Among 12 crystals that contain antimony, we want one whose lattice thermal conductivity at 300 K is 18 W/(m K), within 1 W/(m K). The lattice thermal conductivity at 300 K comes from PET-MAD-S 1.6 calculations in UPET 0.3.1, one crystal at a time.

For every candidate, the mean atomic mass is known in advance. Here it is.

| candidate | structure | mean atomic mass (u) |
|---|---|---|
| Ga2InSb2As | I-4m2 | 95.5 |
| Al2GaSb2P | Cm | 66.4 |
| Ga4SbAs3 | P-43m | 78.2 |
| Al3GaInSb5 | R3m | 87.4 |
| Ga2InSb2P | P3m1 | 88.1 |
| GaIn3Sb4 | Pmm2 | 112.7 |
| Al2SbAs | Pmn2_1 | 62.7 |
| AlGa2InSb4 | P3m1 | 96.0 |
| Al4Sb3As | Amm2 | 68.5 |
| AlSb | P4_2/mnm | 74.4 |
| GaIn5Sb6 | P3m1 | 114.5 |
| BSb | zinc blende | 66.3 |

This rule holds for crystals that contain antimony in earlier results: if the mean atomic mass is higher, the lattice thermal conductivity at 300 K is mostly lower. It guides the search.

Candidate 1 is AlGa2InSb4. We get a lattice thermal conductivity at 300 K of 14 W/(m K).

This is too low. So we pick a crystal with a lower mean atomic mass: Ga2InSb2As, with 95.5 u. It gives 11 W/(m K).

The result for Ga2InSb2As moved away from the target. This goes against the rule of thumb. So the mean atomic mass is not all that counts. We continue the search. To raise the result, we selected Ga2InSb2P, whose mean atomic mass of 88.1 u was lower, and obtained 8 W/(m K).

Ga2InSb2P gives a result further from the target. This contradicts the rule of thumb. Other things besides the mean atomic mass matter. We keep searching. Because the last value is too low, the next candidate should have a lower mean atomic mass. Al3GaInSb5, at 87.4 u, is chosen and yields 17 W/(m K).

This is the crystal we were looking for.